### Searching among crystals of space group Amm2 for a given effective electron mass

I wanted to find out which of 10 crystals of space group Amm2 had an effective electron mass of 0.52 mₑ, within 0.02 mₑ. The candidates were calculated one at a time with AM05 in SIESTA 5.4.2.

Before the search, the minimum direct gap of each candidate was collected from earlier calculations:

```
candidate,minimum direct gap (eV)
NbSn2BiO6,2.213
Sr2NbBiO6,3.330
CaTiO3,2.772
Al4AsP3,1.388
PbTiO3,2.248
BaTiO3,2.562
TaPb2SbO6,0.870
Ca2NbBiO6,3.164
SrTiO3,2.271
KLaHf2O6,3.627
```

Among crystals of space group Amm2, a larger minimum direct gap had mostly come with a larger effective electron mass in earlier results, so this trend was followed when picking candidates.

The search began with KLaHf2O6. Its effective electron mass came out as 0.58 mₑ. Because the result was too high, the search turned to a smaller minimum direct gap. Sr2NbBiO6, with a minimum direct gap of 3.330 eV, gave 2.07 mₑ. For Sr2NbBiO6, the result went the wrong way, against the rule of thumb. The minimum direct gap was therefore not the whole story, and the search continued. To bring the value down, a candidate with a smaller minimum direct gap was needed. The choice was TaPb2SbO6, at 0.870 eV, and its result was 0.52 mₑ. The result was within the tolerance, so this crystal was the one looked for.